Search among crystals that contain tantalum for a crystal with a given formation energy

Candidates from 10 crystals that contain tantalum are calculated one by one with r2SCAN in the unnamed code until one has a formation energy of -2.1913 eV/atom within 0.0400 eV/atom.

From earlier calculations, the candidates have the following mean nearest-neighbour distances.

| candidate | mean nearest-neighbour distance (Å) |
|---|---|
| Ta8NiPt3 (P422) | 2.62 |
| TiTa3 (Cmmm) | 2.84 |
| TaNi3 (I4/mmm) | 2.54 |
| Ta6AlNi (Pm-3) | 2.62 |
| TiTaW2 (Heusler) | 2.77 |
| TaMoN (P4/nmm) | 2.19 |
| TaVMo8Si3Ge3 (C2) | 2.53 |
| TaAgO3 (Fd-3m) | 2.11 |
| TiTaAl5Mo (P4/mmm) | 2.76 |
| TaZnCdN3 (C2/m) | 2.12 |

For crystals that contain tantalum, earlier results indicate that the formation energy is mostly higher where the mean nearest-neighbour distance is larger. This guides the choice. TiTaW2 comes first and gives 0.0063 eV/atom. A smaller mean nearest-neighbour distance should lower the result, so TaAgO3 (2.11 Å) is calculated next, giving -2.1735 eV/atom. This crystal matches the target of -2.1913 eV/atom within tolerance and is the one sought, found after two runs.